Goal: the strain along [0001] under uniaxial stress that brings the mean nearest-neighbour distance of TiMoC2 (R-3m) to 2.1661 Å, within 0.0007 Å. Each run is a calculation with PBE in VASP. The setup allows runs at -1.2, 0, +1.2 and +2.4 %, with no settings in between or beyond these.

First run: at +2.4 %, the value is 2.1761 Å. The value so far is too high. Since stretching a crystal usually moves its atoms apart, the next run moves to 0 %, which gives 2.1660 Å. This lies within the tolerance of the target, so the search ends here. Interpolated between the runs, 2.1661 Å exactly corresponds to roughly +0.02 %.